This section follows a search among 9 crystals that contain silicon for a volume per atom of 25.3 Å³, within 0.6 Å³, in which the candidates are calculated one at a time with PBEsol in SIESTA. What is known in advance is the mean atomic mass of each candidate, set out below.

| candidate | structure | mean atomic mass (u) |
|---|---|---|
| HfSiO4 | P-6m2 | 45.10 |
| Si5GeN8 | Pm | 23.22 |
| SiGe | P-6m2 | 50.36 |
| MgSiBi2 | P3m1 | 117.59 |
| Hf2SiGe | Pmma | 114.42 |
| CoNi3Si4 | Pm | 43.42 |
| Si9Sn | I-4m2 | 37.15 |
| TiVSi4 | Amm2 | 35.19 |
| Ba2Si3Ge | C222_1 | 71.92 |

For crystals that contain silicon, earlier results suggest a simple guide: a higher mean atomic mass usually comes with a larger volume per atom. The choice of candidates follows this rule.

For the first candidate, MgSiBi2, the volume per atom is found to be 34.0 Å³. This is too high, so a crystal with a lower mean atomic mass comes next: Ba2Si3Ge, whose mean atomic mass is 71.92 u. It gives 25.6 Å³. This meets the target 25.3 Å³ within the tolerance, and the search among the crystals concludes after two runs.